Which of 11 crystals that contain tellurium has a density of 6.6 g/cm³, to within 0.1 g/cm³? To answer this, candidates are calculated one after another with PBE+D3(BJ) in VASP 6.6.1.

The following table gives the known mean atomic mass for every candidate.

\begin{tabular}{lr}
\hline
candidate & mean atomic mass (u) \\
\hline
VSnTe4 (P2/m) & 113.34 \\
ScSb3Te5Se (Cm) & 112.72 \\
NbTeSe (P6\_3mc) & 99.83 \\
HfVTe4 (P2/m) & 123.31 \\
Ga2Sb4Te3Se6 (Cm) & 98.87 \\
Ga2TeSe2 (R-3m) & 85.00 \\
Hf4Te4SeS3 (P3m1) & 116.63 \\
W3MoTe2Se3S3 (Pm) & 102.98 \\
WMoTe2Se2 (P-6m2) & 115.49 \\
Al8Te3Se3S2 (P3m1) & 56.23 \\
GaInTe2 (P3m1) & 109.94 \\
\hline
\end{tabular}

For crystals that contain tellurium, earlier results indicate that the density is mostly higher where the mean atomic mass is higher. This trend is used to choose the next candidate.

The first candidate is Ga2TeSe2, with a calculated density of 6.1 g/cm³. This is too low, so a crystal with a higher mean atomic mass is taken next. The choice is NbTeSe, with a mean atomic mass of 99.83 u, and it gives 7.1 g/cm³. The last two results, joined by a straight line, point to a mean atomic mass of about 92.41 u. Calculation for the nearest remaining candidate, Ga2Sb4Te3Se6 with 98.87 u, returns 6.3 g/cm³. On the basis of the results so far and the rule that guided the search, the wanted crystal should have a mean atomic mass between 98.87 u and 99.83 u. None of the remaining untried candidates lies in that range, so the search ends here without a match. The closest result was that of Ga2Sb4Te3Se6, with 6.3 g/cm³.